Using PET-OMat-S in UPET 0.3.1, we search for the biaxial strain in the (010) plane at which the mean nearest-neighbour distance of NiRuGe2 (P2_1) equals 2.433 Å within 0.001 Å. Only the settings -2.4, -1.6, -0.8 and 0 % are available for runs.

The first run, at 0 %, gives 2.450 Å. It is known that stretching a crystal usually moves its atoms apart. With the value too high, the next setting is -0.8 %, and it gives 2.442 Å. The last two runs, joined by a straight line, point to about -1.70 %. The nearest setting available is -1.6 %, which gives 2.433 Å. The result meets the target of 2.433 Å within tolerance, and the search is complete.